Which of 16 point defects in crystals that contain mercury has a change in volume per atom of -1.41 % within 0.20 %? To answer this, candidates were calculated one after another using SevenNet-l3i5 as implemented in SevenNet.

The table below gives the distance to the site's neighbours of each candidate, taken from earlier calculations.

```
candidate     crystal structure                                                                defect  mean distance to neighbours (Å)
CdHg2S3                    P3m1                                            Li-doped, cell of 24 atoms                             2.47
GaCuHg2Se4                  I-4                                            Sn-doped, cell of 40 atoms                             2.62
Hg5Te3Se2                   R3m                                            Ga-doped, cell of 30 atoms                             2.70
CuAgHgSiSe4                 I-4                                            Bi-doped, cell of 32 atoms                             2.89
Hg8Te7Se                   Pmm2                                                              6.25% Al                             2.70
CdHgS2                     Pmm2                                                              16.7% As                             2.62
HgTe                zinc blende                                                              6.25% Bi                             2.87
Cd2HgSe3                  I-4m2                                            Cl-doped, cell of 30 atoms                             2.85
Zn2Hg2SeS3                 P3m1                                            Sb-doped, cell of 32 atoms                             2.63
Cu2HgSnTe4                I-42m                                                                25% Pb                             3.08
MgHgTeSe                    R3m                                            Cu-doped, cell of 28 atoms                             2.51
Mg2Zn2Hg3Te7                 Cm                                            Ga-doped, cell of 28 atoms                             2.73
MgZn2HgS4                  P3m1                                                                 25% N                             2.22
Cd2HgS3                    Imm2  In-doped, −0.75% biaxial strain in the (001) plane, cell of 30 atoms                             2.51
Cu2HgSiSe4                  I-4                                            Ga-doped, cell of 32 atoms                             2.46
Zn3Hg3SeS5                 P3m1                                             B-doped, cell of 36 atoms                             2.02
```

Previous results for point defects in crystals that contain mercury show a general tendency for the change in volume per atom to be larger when the distance to the site's neighbours is larger, and candidates were chosen with this in mind.

We began with Cu2HgSnTe4 with 25% Pb, obtaining a change in volume per atom of 7.67 %. Since the result is too high, a candidate with a smaller distance to the site's neighbours was selected, namely Li-doped CdHg2S3 (2.47 Å), which gives -1.53 %. The search thus ends with this crystal, whose value agrees with the target of -1.41 % within the tolerance.